Strain along [001] under uniaxial stress needed to reach a target density in Al3InN4 (I4/mmm)

For Al3InN4 (I4/mmm), the question is which strain along [001] under uniaxial stress gives a density of 5.46 g/cm³, within 0.01 g/cm³. Calculations with PBEsol, run in VASP 6.6.1, are used to answer it. The runs were limited to -1.2, 0, +1.2 and +2.4 %, and any answer has to be chosen from among these settings.

Run one is made at +2.4 %. It gives 5.43 g/cm³. The value so far is too low. Since stretching a crystal usually lowers its density, the next setting to try is +1.2 %, which gives 5.46 g/cm³. That result is close enough to the target of 5.46 g/cm³, and no further runs are needed.